# Finding the pressure that gives Sn (I4_1/amd) the desired volume per atom

Calculations with PBE in the unnamed code were used to determine at which pressure the volume per atom of Sn (I4_1/amd) comes to 27.6 Å³, within 0.4 Å³. Runs are available at -2, -1, 0, 1.8, 4.2, 9, 18, 30, 45 and 60 GPa and at no other settings, which means the setting in question can only be one of these.

A first calculation at −1 GPa yields 29.1 Å³.

It is known that pressure lowers the volume per atom. With the current value too high, this pointed the search toward 1.8 GPa, and the run there gave 27.4 Å³.

That is close enough to 27.6 Å³ to fall within the tolerance, and no further runs were needed.